We look for the biaxial strain in the (0001) plane that brings the mean nearest-neighbour distance of Zn2TeSe (R3m) to 2.501 Å, to within 0.001 Å, with Stillinger-Weber calculations run in LAMMPS. Runs can be done only at -3, -2, -1 and 0 %.

The first run, at 0 %, gives 2.510 Å. The value so far is too high. Since stretching a crystal usually moves its atoms apart, the next setting is -1 %, which gives 2.504 Å. The target is still not reached after a step in the right direction, so the next run is at -2 %: 2.499 Å. The search ends without a match. -2 % and -1 % are adjacent settings whose results bracket 2.501 Å, but neither is within the tolerance. Closest: -2 %, giving 2.499 Å. A straight line between the two reaches the target near -1.6 %.

The following table gives every run described above, listed in the order of execution.

```
strain (%)  mean nearest-neighbour distance (Å)
0                                         2.510
-1                                        2.504
-2                                        2.499
```